**A crystal with the wanted maximum gap near the Fermi level among point defects in crystals that contain tin**

Goal: find which of 13 point defects in crystals that contain tin has a maximum gap near the Fermi level of 0.38 eV, within 0.09 eV. Candidates are calculated one at a time with r2SCAN in VASP. Known distance to the site's neighbours of the candidates, from earlier calculations:

```
candidate    crystal structure                      defect  mean distance to neighbours (Å)
MgCdSn2O6                   R3  Nb-doped, cell of 40 atoms                            2.025
SnO2                  P4_2/mnm  Zn-doped, cell of 24 atoms                            2.047
Si5SnC6                     R3   N-doped, cell of 48 atoms                            1.955
Zn2GeSnO6                   R3  Al-doped, cell of 40 atoms                            1.879
SnPbTeS                    R3m  Bi-doped, cell of 28 atoms                            3.170
CdCu2SnTe4               I-42m  Mg-doped, cell of 32 atoms                            2.785
CdAg2SnSeS3                 Cm  Hg-doped, cell of 32 atoms                            2.618
Sn2SeS3                   Imm2                      25% Al                            2.462
SiGeSnN4                  Imma  Sb-doped, cell of 28 atoms                            2.096
SrSnO3                    Imma  Ge-doped, cell of 30 atoms                            1.936
WSnO5                       Pm  Ta-doped, cell of 28 atoms                            2.003
Si3Sn                    P-4m2  Sb-doped, cell of 32 atoms                            2.594
Ba3Ti2SnO9                Cmm2                     5.56% N                            2.096
```

Among point defects in crystals that contain tin, a larger distance to the site's neighbours has mostly gone with a smaller maximum gap near the Fermi level in earlier results, and the choice follows this.

1. The first calculation, for N-doped Si5SnC6, gives 2.78 eV.
2. The result is above the target, so the next candidate has a larger distance to the site's neighbours. Bi-doped SnPbTeS, at 3.170 Å, gives 0.37 eV.

That matches the target of 0.38 eV, so this crystal is the one sought. The search ends after two runs.